### Screening of films that contain titanium for a prescribed density of states near the Fermi level

Using VASP 6.6.1 and PBEsol, the density of states near the Fermi level is calculated for candidates from a set of 10 films that contain titanium, one at a time, until a value within 0.1 states/eV per atom of 1.0 states/eV per atom is found. Earlier calculations give the following values of mean nearest-neighbour distance for the candidates.

| candidate | crystal structure | film | mean nearest-neighbour distance (Å) |
|---|---|---|---|
| Ti3CN2(010) | Cmmm | 12.7 Å | 2.069 |
| TiFeCo2(110) | – | 8 Å, Ti at the surface | 2.386 |
| HfTi3N2(010) | Amm2 | 13.9 Å | 2.070 |
| Ti2AlMo(110) | Heusler | 8.9 Å | 2.644 |
| Ti2CN(010) | Pmmn | 6.4 Å | 2.072 |
| TiTaNi2Si4(100) | – | 8 Å, Ta at the surface | 2.384 |
| Ti2Pd3(001) | Cmcm | 9.1 Å | 2.566 |
| ZrTi2(10-10) | P6/mmm | 12.1 Å | 2.726 |
| Ti2NbCN2(001) | Immm | 4.6 Å | 2.086 |
| TiW4(110) | C2/m | 8.4 Å | 2.582 |

Earlier results for films that contain titanium show that those with a larger mean nearest-neighbour distance mostly have a higher density of states near the Fermi level. This guides the choice of candidates. Run 1, TiFeCo2(110): 0.8 states/eV per atom. The value is too low. Ti2Pd3(001), with its larger mean nearest-neighbour distance of 2.566 Å, is calculated next and yields 0.9 states/eV per atom. This crystal is the one sought, and the search ends.